Finding the pressure that gives Zn5CdO6 (P3m1) a chosen lattice parameter a

At which pressure does the lattice parameter a of Zn5CdO6 (P3m1) come to 3.2436 Å, within 0.0060 Å? We determine this with WC in SIESTA. The available settings are 0, 4, 8, 12 and 16 GPa, and no others.

At 16 GPa, the first run yields 3.1685 Å. So far the result is too low, and pressure usually shortens the lattice parameters. The search therefore continues with 8 GPa and obtains 3.2227 Å. A linear estimate from the last two runs places the target near 4.9 GPa. We run at 4 GPa, the closest setting available, and obtain 3.2438 Å. The value falls within the tolerance, and the search concludes here.

The runs described so far appear in the following table in the order of their completion.

```
pressure (GPa),a (Å)
16,3.1685
8,3.2227
4,3.2438
```